Calculations with PBE, done in VASP, are used to find the pressure at which the volume per atom of SiC (wurtzite) comes to 10.408 Å³, within a tolerance of 0.010 Å³. For reference, the available settings are 0, 2, 4 and 6 GPa, and no others.

We begin at 0 GPa, which gives 10.501 Å³. The current value is too high. From physics, pressure lowers the volume per atom, so the search steps to 4 GPa. This gives 10.312 Å³. A linear estimate from the last two runs puts the target near 2.0 GPa. The closest setting that can be used is 2 GPa, and it gives 10.404 Å³. This falls within the tolerance, so the search is complete.